To find which of 12 crystals that contain indium came to a shear modulus of 32 GPa, within 2 GPa, candidates were calculated singly in UPET with PET-MAD-S 1.6.

The volume per atom of each candidate, known from earlier calculations, was as follows.

```
candidate,structure,volume per atom (Å³)
AlInS3,P6_3/mmc,20.66
InBiN2,P4/mmm,14.72
AlInSbN,Cm,20.10
Al5In2Sb3AsP3,Cm,25.71
In4Sb3N,P-4m2,28.89
Ga2In3N5,Imm2,13.78
InAgO2,R-3m,14.74
Al3Ga2InP6,Cm,21.22
GaIn2As3,P3m1,26.59
Ga2In2Sb3As,Pm,30.28
GaIn2Bi3,Imm2,36.20
CsRbInAgI6,F-43m,41.28
```

Among crystals that contain indium, a larger volume per atom had mostly gone with a lower shear modulus in earlier results. The choice was guided by this.

For the first candidate, CsRbInAgI6, the result was 11 GPa. The value lay below the target, so Ga2In2Sb3As, with a smaller volume per atom (30.28 Å³), followed. It gave 25 GPa. From the last two results, a straight line gave a volume per atom of about 24.78 Å³ for the target. Al5In2Sb3AsP3, at 25.71 Å³, was the nearest remaining crystal and gave 33 GPa. The crystal therefore met the requirement, and the search stopped here.